Which of 9 crystals that contain antimony has an effective electron mass of 0.24 mₑ, within 0.01 mₑ? I calculate the effective electron mass candidate by candidate with r2SCAN in VASP 6.6.1.

The table below lists the band gap of each candidate, taken from earlier calculations.

| candidate | structure | band gap (eV) |
|---|---|---|
| Li12Bi3Sb | Pm-3m | 0.827 |
| K3Sb | P6_3/mmc | 0.804 |
| Ga4GeSb2Te | Fmm2 | 0.376 |
| Ga4In2Sb3AsP2 | P1 | 0.475 |
| Al5Ga3Sb8 | Cm | 0.774 |
| Ta4Fe4Bi3Sb | P-43m | 1.115 |
| Al7Sb2As5 | R3m | 0.793 |
| Sb2O5 | P2_1/c | 0.960 |
| Li3SbS4 | I-43m | 2.321 |

I guide the choice by a trend seen in earlier results for crystals that contain antimony: those with a larger band gap mostly have a larger effective electron mass. For the first candidate, K3Sb, the result is 0.17 mₑ. Too low. The next candidate has a larger band gap: Sb2O5 (0.960 eV). The result is 0.24 mₑ. That matches the target of 0.24 mₑ within the tolerance, and I stop after two runs.